Task: find the biaxial strain in the (001) plane at which TiZnO3 (Pna2_1) has a volume per atom of 10.289 Å³ (tolerance 0.030 Å³). Calculations are run with PBE in Quantum ESPRESSO. The available settings are limited to -1.5, 0, +1.5 and +3 %.

Starting at 0 %, a value of 10.391 Å³ is found.

Result so far: too high. It is known that stretching a crystal usually gives it more volume. Accordingly, -1.5 % was run next and gave 10.271 Å³.

This meets the target of 10.289 Å³ within the tolerance. No further runs were made.